Hf3NbC4 (Pm-3m): setting the density by pressure

The task is to find the pressure at which the density of Hf3NbC4 (Pm-3m) reaches 11.86 g/cm³, within 0.03 g/cm³. We answer this with PBE calculations in VASP. The settings we are able to run are 0, 4, 8 and 16 GPa, and no others.

At 16 GPa, our first calculation gives 12.19 g/cm³.

A value that is too high has to be corrected, and because pressure raises the density, the correction means going to 8 GPa. That run gives 11.87 g/cm³.

That falls within the tolerance, so the search is finished.